For Cu3AsSe3S (R3m), which pressure gives a mean nearest-neighbour distance of 2.3056 Å? Within 0.0020 Å is close enough. Calculations with PET-MAD-S 1.6 in UPET will tell. Only a fixed set of settings is allowed: 0, 1, 2 and 4 GPa.

The first run is at 0 GPa. It gives 2.3168 Å. The result so far is too high. Physics gives a guide here: pressure usually brings the atoms closer together. Following it, we choose 2 GPa and obtain 2.2959 Å. On a straight line through the last two results, the target lies at about 1.1 GPa. At 1 GPa, the nearest available setting, we get 2.3060 Å. That lies within the tolerance. The search is complete after three runs.